We want the biaxial strain in the (100) plane that brings the mean nearest-neighbour distance of Na4SnO3 (Cc) to 2.1641 Å, allowing 0.0006 Å either way. Calculations with PBEsol+D3(BJ) in SIESTA settle this. The settings we can compute are limited to -2.4, -1.6, -0.8 and 0 %.

The first run, at −1.6 %, gives 2.1600 Å. So far the result is too low. We know that stretching a crystal usually moves its atoms apart, and that points the search toward 0 %. The run with 0 % gave 2.1686 Å. Following a straight line through the last two runs, the target falls at about −0.84 %. So the next run is at −0.8 %, the nearest available setting, giving 2.1644 Å. This is close enough to the target of 2.1641 Å, and the search ends after three runs.

All of the runs mentioned above are gathered in the following table, in the order they were made.

```
strain (%)  mean nearest-neighbour distance (Å)
−1.6                                     2.1600
0                                        2.1686
−0.8                                     2.1644
```